We look for a crystal with a formation energy of -0.6834 eV/atom, give or take 0.0200 eV/atom, among 8 crystals that contain mercury. The calculations use PBEsol in VASP 6.6.1 and are done for one candidate at a time. The table below lists the candidates with their mean atomic mass, which is already known.

\begin{tabular}{lrr}
\hline
candidate & structure & mean atomic mass (u) \\
\hline
K2HgF4 & I4/mmm & 51 \\
Cd2Hg2Te2SeS & Pmm2 & 124 \\
ErHgSn & half-Heusler & 162 \\
MgHgTe10 & C2/m & 125 \\
BaHg2Si2Te7 & Pc & 124 \\
Zn3HgPbS5 & R3m & 76 \\
Mg3Cd5Hg2Se8S2 & Pm & 87 \\
ZnCdHgS3 & P3m1 & 79 \\
\hline
\end{tabular}

Earlier calculations on crystals that contain mercury show that the formation energy mostly increases with the mean atomic mass. This rule, which we apply only to crystals that contain mercury, guides the choice. Starting with ErHgSn, we find a formation energy of -0.5553 eV/atom. We are above the target, so we move to MgHgTe10, with a lower mean atomic mass of 125 u. Its result is -0.0312 eV/atom. For MgHgTe10 the result moved the wrong way. The mean atomic mass is a useful guide but not a complete one, so we continue. We are above the target, so we move to Mg3Cd5Hg2Se8S2, with a lower mean atomic mass of 87 u. Its result is -0.6886 eV/atom. With -0.6886 eV/atom, Mg3Cd5Hg2Se8S2 is close enough to -0.6834 eV/atom. The search took three runs.